Sought: one of 11 crystals that contain molybdenum with a Young's modulus of 89.37 GPa, within 6.00 GPa. Candidates are calculated one at a time with SevenNet-l3i5 in SevenNet.

The formation energy of each candidate, known from earlier calculations, is listed below.

\begin{tabular}{lrr}
\hline
candidate & structure & formation energy (eV/atom) \\
\hline
WMoSi2Ge2 & P4mm & -0.2245 \\
TaIr2MoSi2 & Pmc2\_1 & -0.7106 \\
NbMoB4 & P6/mmm & -0.4850 \\
HfMoN & P3m1 & -0.6912 \\
Ta3Mo2 & Fmmm & -0.0643 \\
NbMoN & P3m1 & -0.4547 \\
Nb2WMo3 & Cmm2 & -0.0820 \\
Co2NiMoSi8 & R3m & -0.3987 \\
TiMoC & R3m & -0.4803 \\
TiMoN & C2 & -0.8881 \\
Zr2VMo2N5 & R3m & -0.9682 \\
\hline
\end{tabular}

Within crystals that contain molybdenum, earlier results show formation energy and Young's modulus mostly moving in opposite directions, a higher formation energy with a lower Young's modulus. This guides the search.

The search starts with WMoSi2Ge2, which gives 241.98 GPa. This is too high, so the next candidate has a higher formation energy: Ta3Mo2, with -0.0643 eV/atom. It gives 89.48 GPa. This is within the tolerance, and the search stops at this crystal after two runs.